Calculations with GFN1-xTB in tblite are made one candidate at a time, to find which of 10 crystals of space group Cm has a maximum zone-centre phonon frequency without LO shift of 414.8 cm⁻¹, within 20.0 cm⁻¹.

Earlier calculations already give the mean nearest-neighbour distance of each candidate, as the table shows.

\begin{tabular}{lr}
\hline
candidate & mean nearest-neighbour distance (Å) \\
\hline
Ga4SbAs2P3 & 2.4540 \\
AlB3P2N2 & 1.7583 \\
In5BP6 & 2.3368 \\
In4AsP3 & 2.5859 \\
Si4GeSn3 & 2.4887 \\
Si3Sn2 & 2.4736 \\
InB5As3N3 & 1.6764 \\
AlGa4As5 & 2.4686 \\
Al2Ga4As3P3 & 2.4193 \\
Al5GaSbP5 & 2.3973 \\
\hline
\end{tabular}

Guided by earlier results for crystals of space group Cm, the search relies on the finding that those with a larger mean nearest-neighbour distance mostly show a lower maximum zone-centre phonon frequency without LO shift.

To begin, Al2Ga4As3P3 is calculated. Its maximum zone-centre phonon frequency without LO shift is 391.9 cm⁻¹.

Below the target, then. Next in line is Al5GaSbP5, chosen for its smaller mean nearest-neighbour distance of 2.3973 Å, and it gives 418.8 cm⁻¹.

At 418.8 cm⁻¹, Al5GaSbP5 is close enough to 414.8 cm⁻¹. It took two runs.